## A search among crystals of three elements for a given density

The goal was to identify which of 11 crystals of three elements has a density of 4.87 g/cm³ to within 0.20 g/cm³. For this purpose, the density was calculated with PBE in the unnamed plane-wave code, one candidate after another.

The table below gives the known mean atomic mass for every candidate.

\begin{tabular}{lr}
\hline
candidate & mean atomic mass (u) \\
\hline
ZrSO (P2\_13) & 46.4 \\
Hf3Pb3N8 (Imm2) & 90.7 \\
CrCoAs (P-62m) & 62.0 \\
Al3NiPt (P3m1) & 66.9 \\
GdScO3 (P-3m1) & 50.0 \\
Zn2CdO3 (Cmc2\_1) & 48.5 \\
Na7InO4 (C2/m) & 28.3 \\
LaInBi (I4\_1md) & 154.2 \\
Sc7InN8 (C2/m) & 33.8 \\
Sn2SeS (R-3m) & 87.1 \\
Zr2Hf3N5 (R-3m) & 78.8 \\
\hline
\end{tabular}

Earlier results for crystals of three elements link a higher mean atomic mass to a higher density in most cases, and this tendency served as a guide in choosing among them.

For the first candidate, GdScO3, we obtain a density of 6.49 g/cm³. As the value lies above the target, the search continued with Na7InO4, which has a lower mean atomic mass of 28.3 u and gives 2.27 g/cm³. Going by a linear estimate through the last two results, the target lies at a mean atomic mass near 41.7 u. Among the remaining crystals, ZrSO is closest with 46.4 u, and it gives 4.88 g/cm³. This crystal is therefore the one sought, and the search ended after three runs.